Setting the biaxial strain in the (0001) plane to reach a chosen volume per atom in ZnBeTeSe (P3m1)

The aim is to find the biaxial strain in the (0001) plane that gives ZnBeTeSe (P3m1) a volume per atom of 21.671 Å³, to within 0.050 Å³. We run calculations with LDA in GPAW to find it. Only the following settings are possible for the runs: -1.5, -0.75, 0, +0.75 and +1.5 %.

The first result, at 0 %, is 21.392 Å³.

The result was too low, so the setting had to change. From physics, stretching a crystal usually gives it more volume. This points to +1.5 %, which gave 21.894 Å³.

The last two runs give a linear estimate of about +0.83 %. The nearest available setting is +0.75 %. It gives 21.643 Å³.

This result is within the tolerance. The search took three runs in total.